AlFeCo2 (Heusler): the biaxial strain in the (001) plane required for a prescribed volume per atom

The aim was to find the biaxial strain in the (001) plane that brings the volume per atom of AlFeCo2 (Heusler) to 10.919 Å³, within a tolerance of 0.010 Å³, on the basis of PBEsol calculations carried out in the unnamed code. Runs can be carried out only at -3, -2, -1 and 0 %, with no intermediate settings.

The first run, at 0 %, gives 11.132 Å³. It is known that stretching a crystal usually gives it more volume. As the value reached so far is too high, the search moves to the side this points to, where −2 % gives 10.951 Å³. Moving in the same direction to −3 %, since the last step had not gone far enough, we find 10.878 Å³. No available setting reproduces 10.919 Å³ within the tolerance. The results for the neighbouring settings −3 % and −2 % enclose the target, and the one for −2 %, 10.951 Å³, comes closest. Interpolating linearly between them places the target at about −2.4 %.